How to find the share of Te replaced by Se that gives HfVTe2S2 (single layer) a wanted maximum atomic spin moment

Here we search for the share of Te replaced by Se that gives HfVTe2S2 (single layer) a maximum atomic spin moment of 1.15 μB, with a tolerance of 0.01 μB, by running rVV10 calculations in VASP 6.6.1. The structures used here were relaxed beforehand with r2SCAN, another method. Runs are available at 0, 25, 50, 75 and 100 % and at no other settings.

The first run, at 50 %, gives 1.27 μB. We are above the target, so we need a second point to see the trend. At 75 % we get 1.23 μB. Since the last step helped but fell short, the next run is at 100 %, further along. It gives 1.15 μB. We are now close enough to the target of 1.15 μB, and the search is complete after three runs.